### How biaxial strain in the (001) plane controls the density of TiNbMoN3 (Amm2)

At what biaxial strain in the (001) plane does the density of TiNbMoN3 (Amm2) reach 7.902 g/cm³, within 0.020 g/cm³? Calculations with LDA in VASP answer this. We may pick from -1.6, -0.8, 0, +0.8 and +1.6 %. No other setting can be run.

Run one is at 0 %. It yields 7.855 g/cm³.

Here the result is too low. It is known that stretching a crystal usually lowers its density. Following this, we try -1.6 %. It yields 8.035 g/cm³.

One side of the target is at -1.6 %, the other at 0 %. The run at -0.8 %, between them, gives 7.946 g/cm³.

So no available setting works. The neighbours -0.8 % and 0 % bracket 7.902 g/cm³, but both results fall outside the tolerance. -0.8 % is closest, with 7.946 g/cm³. A straight line through the two results meets the target at roughly -0.41 %.